Problem: which of 8 crystals of space group P-6m2 that contain chlorine has an effective electron mass of 0.81 mₑ, to within 0.03 mₑ? We calculate the effective electron mass with MS2 in GPAW 26.7.0, one candidate at a time. Earlier calculations give the minimum direct gap of each candidate, as listed in the table below.

```json
[
  {"candidate": "LaBe2N2Cl", "minimum direct gap (eV)": 1.654},
  {"candidate": "Li3BrCl2", "minimum direct gap (eV)": 5.454},
  {"candidate": "Ag3BrCl2", "minimum direct gap (eV)": 0.995},
  {"candidate": "YBe2N2Cl", "minimum direct gap (eV)": 1.921},
  {"candidate": "Ba2TlPCl2", "minimum direct gap (eV)": 0.785},
  {"candidate": "Be2InN2Cl", "minimum direct gap (eV)": 1.118},
  {"candidate": "LuBe2N2Cl", "minimum direct gap (eV)": 1.821},
  {"candidate": "Be2GaN2Cl", "minimum direct gap (eV)": 1.442}
]
```

In earlier work on crystals of space group P-6m2 that contain chlorine, crystals with a larger minimum direct gap mostly had a larger effective electron mass. We rely on this trend, within crystals of space group P-6m2 that contain chlorine, to pick the next candidate. The first candidate is Ag3BrCl2, and its effective electron mass comes out as 0.26 mₑ. With the value too low, the next choice is YBe2N2Cl, which has a larger minimum direct gap of 1.921 eV and gives 1.13 mₑ. A linear estimate from the last two points suggests a minimum direct gap near 1.580 eV. The closest remaining candidate is LaBe2N2Cl, at 1.654 eV, which gives 0.82 mₑ. So this is the crystal we were looking for.